**Target density for Bi2Te3 (R-3m): search over biaxial strain in the (0001) plane**

At which biaxial strain in the (0001) plane does the density of Bi2Te3 (R-3m) reach 7.88 g/cm³, within 0.01 g/cm³? Calculations with PBE+D3(BJ) in VASP 6.6.1 answer this. Calculations can be run at -0.5, 0, +0.5 and +1 % and at no other settings.

At 0 %, the first calculation gives 7.91 g/cm³. The value is too high, and stretching a crystal usually lowers its density. The next setting is therefore +0.5 %, with a result of 7.87 g/cm³. This is within the tolerance, so the search ends. Interpolation between the runs puts an exact 7.88 g/cm³ at about +0.375 %.